**The electron affinity of films that contain cadmium and the search for a given value**

I searched 9 films that contain cadmium for an electron affinity of 4.28 eV, allowing 0.06 eV. The calculations were made with LDA in GPAW, one candidate after another. Before these calculations, the structures were relaxed with PBEsol.

The table below lists the band gap of each candidate, as known from earlier calculations.

| candidate | crystal structure | film | band gap (eV) |
|---|---|---|---|
| Cd3Hg2Ge5N10(11-20) | – | 8 Å, Hg at the surface | 0.326 |
| CdBiS2Cl(001) | Pnma | 18.8 Å | 0.894 |
| HgCdTe2(11-20) | P3m1 | 9.2 Å | 1.110 |
| SrZnCdAs2(11-20) | P3m1 | 8.6 Å | 0.474 |
| CdZnS2(11-20) | R3m | 3.9 Å | 2.460 |
| CdO(110) | zinc blende | 10.7 Å | 0.399 |
| ZnCdTe2(11-20) | R3m | 6.6 Å | 1.601 |
| CdS(110) | zinc blende | 10.3 Å | 1.409 |
| MgZnCdO3(100) | Imm2 | 10.0 Å | 0.920 |

The search was guided by a trend seen in earlier results for films that contain cadmium, namely that a larger band gap mostly comes with a smaller electron affinity.

The first calculation, for CdZnS2(11-20), gave 3.83 eV.

As the value was too low, I moved to ZnCdTe2(11-20), whose band gap of 1.601 eV is smaller. It gave 3.84 eV.

The result being too low, the next candidate was HgCdTe2(11-20), which has a smaller band gap (1.110 eV). It gave 4.30 eV.

The search can stop here, as this crystal matches the target value, 4.28 eV.